### Which of the crystals that contain aluminium has the required band gap

Among 9 crystals that contain aluminium, we want the one whose band gap lies within 0.2 eV of 6.2 eV. We calculate the band gap for one candidate at a time with PBEsol+U, using VASP 6.6.1. Before these calculations, all structures had been relaxed with r2SCAN. The table below gives the known mean atomic mass of each candidate.

```
candidate   structure  mean atomic mass (u)
AlCuO2           R-3m                 30.63
AlRuBi2O6        R-3m                 64.20
AlInAg2Te4        I-4                108.49
AlNi2Cu3O6       C2/m                 35.92
LuAl2BiO6      P4/mmm                 53.39
ZnAl2O4        spinel                 26.19
AlInCu2Te4        I-4                 97.41
Al2O3            R-3c                 20.39
Li2AlInTe4        I-4                 83.26
```

We rely on a trend seen earlier for crystals that contain aluminium: where the mean atomic mass is higher, the band gap is mostly smaller. This helps decide which candidate comes next.

First up is AlInCu2Te4, with a calculated band gap of 0.9 eV. The result falls short, so we pick Al2O3, with a lower mean atomic mass of 20.39 u. Its result is 6.2 eV. That result is within the tolerance, so this crystal is the one sought.